The question here is which of 9 crystals of space group I4/mmm has a Young's modulus of 125.75 GPa, within 10.00 GPa. We calculate the Young's modulus for one candidate at a time, using PET-OMat-S in UPET 0.3.1.

For each candidate, the mean nearest-neighbour distance from earlier calculations is listed here.

```
candidate,mean nearest-neighbour distance (Å)
Hf2TiVN4,2.185
AlCo2Cu2,2.454
Ti2NbN3,2.112
Ir2RuSi6,2.464
Ca4P2O,2.536
Ba2La2CuO6,2.256
Cr2Ga,2.472
ZrHf2TiN4,2.226
Ti2Nb2CN3,2.159
```

In crystals of space group I4/mmm, as earlier results show, the Young's modulus mostly decreases as the mean nearest-neighbour distance becomes larger. This served as our guide in the search.

1. The search begins with Hf2TiVN4. Its Young's modulus is 331.77 GPa.
2. To bring the value down, we take Ir2RuSi6, which has a larger mean nearest-neighbour distance (2.464 Å). This gives 127.30 GPa.

This crystal therefore meets the requirement, which completes the search after two runs.